A target minimum optical phonon frequency among crystals that contain indium

Search among 10 crystals that contain indium for one with a minimum optical phonon frequency of 58.72 cm⁻¹, with a tolerance of 3.00 cm⁻¹. The minimum optical phonon frequency of each candidate is calculated in turn, with PET-OMat-S in UPET. From earlier runs, the mean nearest-neighbour distance of each candidate is as follows.

| candidate | mean nearest-neighbour distance (Å) |
|---|---|
| Mg2InAu (Pmm2) | 2.928 |
| Al2Ga3InP6 (P-4m2) | 2.403 |
| GaIn2Sb2As (I-4m2) | 2.707 |
| In6Sb3As2P (P3m1) | 2.726 |
| YScIn2N4 (P2/m) | 2.328 |
| In4BSb5 (R3m) | 2.697 |
| Mn3Zn2In (P4/mmm) | 2.677 |
| ScInN2 (Cmmm) | 2.276 |
| AlGa4InN6 (Cmmm) | 2.098 |
| Al2InB2N5 (R3m) | 1.724 |

For crystals that contain indium, past results show a larger mean nearest-neighbour distance usually together with a lower minimum optical phonon frequency. Candidates are picked accordingly. In4BSb5 is calculated first and gives 24.45 cm⁻¹. Below target, so the next pick is ScInN2, whose mean nearest-neighbour distance, 2.276 Å, is smaller. Result: 108.36 cm⁻¹. A linear estimate from the last two results places the target near a mean nearest-neighbour distance of 2.525 Å. The closest remaining candidate is Al2Ga3InP6 (2.403 Å), which gives 60.01 cm⁻¹. This is the crystal we were looking for, so the search stops here.